# A target volume per atom among crystals of space group Cmmm

The aim is to find, among 13 crystals of space group Cmmm, a crystal whose volume per atom comes to 17.038 Å³ within 0.500 Å³. The volume per atom of one candidate at a time is calculated with PBE in VASP. The following table lists the candidates together with their mean atomic masses, which were available beforehand.

| candidate | mean atomic mass (u) |
|---|---|
| Pr2In12Fe7Hg4 | 114 |
| TmFeSi3 | 62 |
| YAl2GaN4 | 34 |
| YOs2ReSi2 | 119 |
| CoRu | 80 |
| Cs4InAgH8 | 54 |
| Fe3CoNi2Sn6 | 88 |
| Al7Pt | 48 |
| NaLiBi2O6 | 54 |
| Sm3Co2Sn7 | 117 |
| ZrTaSi2 | 82 |
| TiNb5N6 | 50 |
| Ta5MoC6 | 89 |

For crystals of space group Cmmm, earlier results show that the mean atomic mass and the volume per atom mostly rise together, with a higher mean atomic mass usually meaning a larger volume per atom. This pattern guided which candidates were tried.

1. Calculating Fe3CoNi2Sn6 first yields a volume per atom of 17.749 Å³.
2. That result is too high, so the next candidate is a crystal with a lower mean atomic mass: ZrTaSi2, whose mean atomic mass is 82 u. It gives 16.914 Å³.

With this the search ended, since this crystal meets the target of 17.038 Å³, after two runs in total.